Problem: among 12 crystals that contain sulfur, find one with a volume per atom within 0.3 Å³ of 21.9 Å³. Method: LDA, in SIESTA 5.4.2, calculating one candidate after another.

The mean atomic mass is already known for every candidate, as listed below.

```
candidate          mean atomic mass (u)
Li7TaS6 (R3)                       30.1
Cd3SeS2 (P3m1)                     80.1
TiSnSe3S (Pm)                      72.6
Zn4As2S (P3m1)                     63.3
TaNbMo2S8 (P-6m2)                  60.2
Mg6SeS5 (P-62m)                    32.1
MoSnS4 (Pmmn)                      57.1
Hf2Se3S (Cm)                      104.3
CuCSN (P6_3mc)                     30.4
Zn3CdS4 (P3m1)                     54.6
Zn5SeS4 (I-4m2)                    53.4
BaLi2S2 (P-3m1)                    43.1
```

For crystals that contain sulfur, earlier results suggest that the volume per atom tends to be larger when the mean atomic mass is higher. We let this guide the search. For the first candidate, Hf2Se3S, we obtain a volume per atom of 22.7 Å³. The result is above the target. The next candidate should have a lower mean atomic mass, so we take Cd3SeS2 (80.1 u) and obtain 24.7 Å³. This goes against our rule of thumb: Cd3SeS2 lies further from the target. Clearly the mean atomic mass does not decide everything, and the search goes on. We are above the target, so we move to MoSnS4, with a lower mean atomic mass of 57.1 u. Its result is 19.4 Å³. From a straight line through the last two results we estimate a mean atomic mass of 67.9 u. The nearest candidate left is Zn4As2S, with 63.3 u, giving 22.1 Å³. Zn4As2S meets the target with 22.1 Å³, after four runs.